The task is to find, among 10 crystals of space group C2/m, a crystal with a band gap of 3.76 eV, to within 0.10 eV. Each candidate is calculated separately with r2SCAN in VASP. The atomic positions and cell shapes had already been relaxed with PBE. The present calculations start from those structures. Each candidate comes with a known mean atomic mass, as listed here.

```
candidate,mean atomic mass (u)
Na3In2Cl5,48
ZrHf2CN2,81
BaSrAl8,44
Cr2PbAs2H2O10,37
ScAlCu2O4,33
Mg5CdO6,27
Hf6C5,103
AlInCu2O4,42
Mg4ZrSiO8,25
Al4GeO8,24
```

In earlier results for crystals of space group C2/m, crystals with a higher mean atomic mass mostly show a smaller band gap. The choice of candidate follows this trend.

First in line is Na3In2Cl5. The calculated band gap is 3.00 eV.

Too low. To bring the value up, we move to a lower mean atomic mass. The next candidate is Cr2PbAs2H2O10 with 37 u, and it gives 1.66 eV.

The result for Cr2PbAs2H2O10 moved away from the target, against the rule of thumb. So the mean atomic mass is not all that matters. The search goes on. We are below the target, so the next crystal should have a lower mean atomic mass. Mg4ZrSiO8 fits, with 25 u, and gives 3.70 eV.

This crystal meets the target of 3.76 eV. The search took three runs.